This section follows a search for the thickness of a film with (11-20) faces that brings the mean nearest-neighbour distance of NbMoN2 (P-6m2) to 2.015 Å, with a tolerance of 0.004 Å, based on PET-OMat-S runs in UPET. Runs are available at 4.4, 5.9, 7.3 and 8.8 Å and at no other settings, which means the setting in question can only be one of these.

A first calculation at 8.8 Å yields 2.096 Å. With the first run placed at an extreme setting and its result too high, the remaining choices all lay on one side of it. The search therefore continued with 5.9 Å, and the result there was 2.065 Å. The change went the right way but fell short, and a run further along, at 4.4 Å, yields 2.013 Å. The result is within the tolerance of the target, which concludes the search.